Task: find the biaxial strain in the (0001) plane that brings the mean nearest-neighbour distance of SiC (P6_3mc) to 1.8717 Å (tolerance 0.0020 Å). Method: LDA, program: Quantum ESPRESSO 7.5. Runs can be carried out at -1.5, -0.75, 0, +0.75 and +1.5 % and at no other setting.

The search begins at +0.75 %, where the value is 1.8804 Å.

With the value too high, the next setting is chosen on the side indicated by physics: stretching a crystal usually moves its atoms apart. This gives −0.75 %, with the result 1.8617 Å.

A line through the last two points meets the target at about +0.05 %. The run at 0 %, the nearest setting, yields 1.8721 Å.

The result lies within the tolerance, and the search stops here, after three runs.

For reference, the runs are tabulated here in the order in which they were carried out.

```
strain (%)  mean nearest-neighbour distance (Å)
0.75                                     1.8804
−0.75                                    1.8617
0                                        1.8721
```